## Finding the biaxial strain in the (001) plane that gives W4Mo3 (Fmmm) the wanted volume per atom

I looked for the biaxial strain in the (001) plane at which W4Mo3 (Fmmm) has a volume per atom of 15.66 Å³, within 0.01 Å³. The runs used PBEsol in VASP 6.6.1. Keep in mind that the settings are limited to -0.5, 0, +0.5 and +1 %.

The first run, at 0 %, gave 15.57 Å³.

We are too low at this point. It is known that stretching a crystal usually gives it more volume. That points to +0.5 %, which gives 15.66 Å³.

This lies within the tolerance of the target. The search took two runs.